I want the biaxial strain in the (100) plane at which the volume per atom of Zr3HfO8 (Pmm2) reaches 11.756 Å³, within 0.020 Å³. I calculate it with PET-OMat-S in UPET 0.3.1. I have no settings other than 0, +0.8, +1.6 and +2.4 % to work with.

I begin with 0 % and get 11.479 Å³.

The value so far is too low. Since stretching a crystal usually gives it more volume, I moved to +0.8 %, which gave 11.595 Å³.

A straight line through the last two runs reaches the target at about +1.91 %. The nearest setting available is +1.6 %, which gives 11.709 Å³.

Still short of the target. I move further, to +2.4 %: 11.824 Å³.

No setting meets the tolerance. The target lies between the results of +1.6 % and +2.4 %, but neither is close enough. The closer one is +1.6 %, with 11.709 Å³. A straight line between the two results reaches 11.756 Å³ at about +1.93 %.

I collect all runs in the table below, earliest first.

| strain (%) | volume per atom (Å³) |
|---|---|
| 0 | 11.479 |
| 0.8 | 11.595 |
| 1.6 | 11.709 |
| 2.4 | 11.824 |